**Dependence of the density of SnTe (rock salt) on the share of Sn replaced by Ca**

The question here is which share of Sn replaced by Ca gives SnTe (rock salt) a density of 6.71 g/cm³, within 0.09 g/cm³. It is answered by a series of PBEsol calculations in GPAW. Calculations are available only at the settings 0, 25, 50 and 75 %.

A first calculation at 50 % gives a value of 5.49 g/cm³. This is too low. A single run does not show which way the setting should move, so a second run is made at 75 %. It gives 4.95 g/cm³. Since the previous step led away from the target, the next setting, 25 %, lies on the opposite side. The result is 6.06 g/cm³. A further step in the same direction is needed, as the target was not yet reached. At 0 %, the result is 6.65 g/cm³. Since this value is within the tolerance of the target value, no further runs are needed.